We look for the biaxial strain in the (100) plane that gives NiCu (P4/mmm) a density of 8.498 g/cm³, within 0.040 g/cm³, using PBE calculations in the unnamed plane-wave code. The available runs cover 0, +1.5, +3 and +4.5 % and nothing in between.

A first run at 0 % returns 8.950 g/cm³. So far the result is too high, and stretching a crystal usually lowers its density. That points the search toward +3 %, where the value becomes 8.614 g/cm³. Drawing a straight line through the last two points puts the target near +4.0 %. The closest setting we can use is +4.5 %, and it yields 8.435 g/cm³. None of the settings works. The target of 8.498 g/cm³ lies between the values from +3 % and +4.5 %, adjacent settings that both fall outside the tolerance. Of these, +4.5 % is closer, with 8.435 g/cm³. Interpolating linearly, the target corresponds to about +4.0 %.

Listed below, in order of execution, are the runs that the text has just walked through.

| strain (%) | density (g/cm³) |
|---|---|
| 0 | 8.950 |
| 3 | 8.614 |
| 4.5 | 8.435 |